**Finding the share of Zn replaced by Cd that gives Zn4TeSe2S (P-42m) the wanted density**

In this exercise, the share of Zn replaced by Cd is varied until the density of Zn4TeSe2S (P-42m) lies within 0.020 g/cm³ of 5.511 g/cm³. The density is calculated with Stillinger-Weber in LAMMPS. For this exercise, the available settings are limited to 0, 25, 50, 75 and 100 %.

We start at 0 % and obtain 5.103 g/cm³.

Since the starting setting was an extreme one and its result came out too low, the search can only move in one direction. Trying 50 % gives 5.404 g/cm³.

Drawing a straight line through the last two results gives an estimate of about 68 %. We run at 75 %, the nearest available setting, and get 5.514 g/cm³.

With this, the result is within the tolerance and we stop after three runs.